TiCu (P4/nmm): reaching a set density by adjusting biaxial strain in the (001) plane

The question for TiCu (P4/nmm) is at which biaxial strain in the (001) plane its density reaches 6.59 g/cm³, within 0.01 g/cm³. I am answering it with PET-OMAD-S calculations in UPET 0.3.1. I can only run calculations at the following settings: 0, +0.75, +1.5 and +2.25 %.

I started at 0 %, which gives 6.69 g/cm³. The value so far was too high. Since stretching a crystal usually lowers its density, I moved to +0.75 %, on the side this points to, and obtained 6.64 g/cm³.

On a linear estimate through the last two runs, the target lies at about +1.50 %. I used +1.5 %, the nearest available, and obtained 6.59 g/cm³. This meets the target within the tolerance, so I concluded the search after three runs.